### Screening crystals that contain hydrogen by band gap

The aim was to find, among 15 crystals that contain hydrogen, one whose band gap is 4.19 eV to within 0.30 eV, calculating candidates one after another with r2SCAN in VASP. The mean atomic mass, already known for every candidate, is listed below.

| candidate | mean atomic mass (u) |
|---|---|
| ZrH2 (fluorite) | 31.1 |
| BeH2O2 (P2_12_12_1) | 8.6 |
| Al5HO8 (P6_3mc) | 18.9 |
| NaH (NiAs type) | 12.0 |
| TiH2 (Pn-3m) | 16.6 |
| Nb3Au2H (I-4m2) | 112.3 |
| NaHF2 (R-3m) | 15.5 |
| AlH3 (Pnnm) | 7.5 |
| GaH3O3 (R-3) | 17.2 |
| CsH (CsCl type) | 67.0 |
| Hg8H (R-3m) | 178.4 |
| H3OF (Pnma) | 7.6 |
| ZrReH (P4/nmm) | 92.8 |
| Sc8H (I-4m2) | 40.1 |
| YWH2 (R-3m) | 68.7 |

Earlier results for crystals that contain hydrogen show that those with a higher mean atomic mass mostly have a smaller band gap, which guides the choice among these candidates.

A first calculation for BeH2O2 yields a band gap of 6.35 eV.

Too high, so a higher mean atomic mass was needed next. ZrH2, with a mean atomic mass of 31.1 u, yields 0.00 eV.

The last two results, taken on a straight line, call for a mean atomic mass near 16.3 u, and the best match remaining, TiH2 with 16.6 u, gives 0.00 eV.

Too low, so a lower mean atomic mass was needed next. NaH, with a mean atomic mass of 12.0 u, yields 4.02 eV.

That is close enough to the target, 4.19 eV, and the search ends with this crystal after four runs.